# Elastic constant C11 of ZnTe (zinc blende) as a function of pressure

Which pressure gives ZnTe (zinc blende) an elastic constant C11 of 85.1 GPa within 0.8 GPa? Calculations with PBEsol in Quantum ESPRESSO answer this. Calculations are available only at 0, 1, 2, 3 and 4 GPa.

A first calculation at 4 GPa returns 89.1 GPa. Too high a value from the first run, made at the outermost setting, leaves one side to search. Running 2 GPa next yields 81.2 GPa. A straight line through the last two results puts the target near 3.0 GPa. We run the nearest available setting, 3 GPa, and get 85.6 GPa. This meets the target within the tolerance, which ends the search.